The aim is to find the biaxial strain in the (0001) plane at which AlGa2N3 (P3m1) has a strain normal to the plane of −1.00 %, within 0.10 %. The strain normal to the plane is calculated with r2SCAN in VASP 6.6.1. Only the settings -2, -1, +1 and +2 % are accessible to the calculations.

Starting point: −1 %, with a result of 0.49 %.

With the result too high, the search turns to the side indicated by physics: a crystal that is stretched in a plane usually gets thinner across it. Accordingly, +2 % is run next and returns −0.97 %.

The result matches −1.00 % within the tolerance. The search ends here.